## Solution: choosing among crystals of space group R-3m that contain nitrogen by effective electron mass

Out of 11 crystals of space group R-3m that contain nitrogen, we want the one with an effective electron mass of 0.37 mₑ, within 0.02 mₑ. Calculations use LAK in VASP 6.6.1 and treat one candidate at a time. Earlier calculations give the minimum direct gap of each candidate, as listed in the table below.

| candidate | minimum direct gap (eV) |
|---|---|
| AlIn3N4 | 1.480 |
| Sc2Al2InN5 | 2.920 |
| YGaN2 | 2.486 |
| Y2Sc2InN5 | 1.853 |
| Li4BrN | 2.637 |
| Sc2Ga2InN5 | 2.787 |
| Sc2InB2N5 | 1.504 |
| GaIn3N4 | 0.944 |
| In3BN4 | 0.862 |
| Y6ScInN8 | 1.475 |
| Li4IN | 2.528 |

Previous results for crystals of space group R-3m that contain nitrogen indicate that the effective electron mass is mostly larger when the minimum direct gap is larger. That helps us choose among the candidates.

Starting with Li4BrN, we find an effective electron mass of 0.43 mₑ. The value exceeds the target, so YGaN2, with a smaller minimum direct gap of 2.486 eV, comes next and gives 0.45 mₑ. Here the trend breaks down: YGaN2 ends up further from the target. We keep in mind that the minimum direct gap is only a rough guide and continue. Since the value exceeds the target, the next candidate should have a smaller minimum direct gap. The choice falls on Y2Sc2InN5 (1.853 eV), which gives 0.40 mₑ. A straight line through the last two results puts the target at a minimum direct gap of about 1.473 eV. Of the crystals left, Y6ScInN8 comes nearest (1.475 eV), and it gives 0.38 mₑ. The search ends here, since this is the crystal we wanted.